Finding the biaxial strain in the (010) plane that gives Ti3TaAl8 (Imm2) the wanted volume per atom

Here we search for the biaxial strain in the (010) plane at which the volume per atom of Ti3TaAl8 (Imm2) equals 15.806 Å³ to within 0.040 Å³, using PET-OMat-S in UPET 0.3.1. Calculations are only available at the following settings: -2, -1, 0, +1 and +2 %.

Our first run is at 0 % and gives 15.987 Å³. With the value too high at this point, the physics helps: stretching a crystal usually gives it more volume. Following that, the next setting is -1 %, which gave 15.791 Å³. That is inside the tolerance for a target of 15.806 Å³, so we stop after two runs.